Let's find the biaxial strain in the (001) plane at which the maximum atomic spin moment of FeNiB (Ima2) hits 1.70 μB, within 0.01 μB. We use FLEUR with LDA (VWN) for each run. We took the structures as relaxed with PBEsol and did not relax them again. The settings we can run are 0, +1.2, +2.4 and +3.6 %, and those are the only ones available to us.

We begin at 0 %, which gives 1.65 μB. Since the first run sat at one end of the range and its value was already too low, there is only one direction left to go. So we move to +1.2 %, which gives 1.69 μB. Close enough, so no further runs are needed.